We have been determining, by calculation with PET-OMat-S in UPET 0.3.1, which pressure gives Ba2NbInO6 (P4/mmm) a lattice parameter a of 4.1651 Å to within 0.0050 Å. Our runs are restricted to 0, 3, 6 and 12 GPa, which means any answer must come from among these points.

At 0 GPa, the first calculation returned 4.1941 Å.

Since pressure usually shortens the lattice parameters, and the value found so far was too high, the search shifted to 6 GPa, where the result was 4.1440 Å.

Drawing a straight line through the two most recent results puts the target near 3.5 GPa. We therefore chose 3 GPa, which is as close as the settings allow, and found 4.1680 Å.

This lies within the tolerance, so the search ended here after three runs.